The aim is to find the pressure at which the lattice parameter a of AlPt (P2_13) reaches 4.821 Å, within 0.003 Å. Calculations with LDA in GPAW are used to answer this. Runs can be carried out at 0, 2.5, 5 and 7.5 GPa, and at no other settings.

A first calculation is made at 0 GPa and gives 4.837 Å. It is known that pressure usually shortens the lattice parameters. With the current value too high, the search therefore continues at 2.5 GPa, where the result is 4.819 Å. In total two runs were needed, as this result falls within the tolerance. An interpolation between the calculated points places exactly 4.821 Å at about 2.22 GPa.